Goal: a mean nearest-neighbour distance of 2.8557 Å for NaCl (rock salt), within 0.0020 Å, set by biaxial strain in the (110) plane. All runs are PBE calculations in VASP. The answer must come from runs at -1.2, 0, +1.2 and +2.4 %, since these are the only settings that can be computed.

At -1.2 %, the result is 2.8081 Å. The current value is too low, and stretching a crystal usually moves its atoms apart. The search therefore moves to +1.2 %. The result there is 2.8479 Å. The step moved toward the target but fell short, so +2.4 % is next: 2.8547 Å. That meets the target within the tolerance. The search stops here after three runs.